**The density of Fe2CoO4 (spinel) as a function of pressure**

Using PET-OMat-S in UPET 0.3.1, we search for the pressure that gives Fe2CoO4 (spinel) a density of 5.15 g/cm³, within 0.01 g/cm³. Only the settings 0, 1.5, 3 and 6 GPa were available for the calculations.

Starting with 0 GPa, we get 4.97 g/cm³. The value so far is too low. Since pressure raises the density, the next setting should lie on the side that corrects this, so we try 1.5 GPa, which gives 5.02 g/cm³. A straight line through the last two runs reaches the target at about 5.4 GPa. The nearest available setting is 6 GPa, which gives 5.15 g/cm³. Since the result now agrees with the target within the tolerance, no further runs are needed.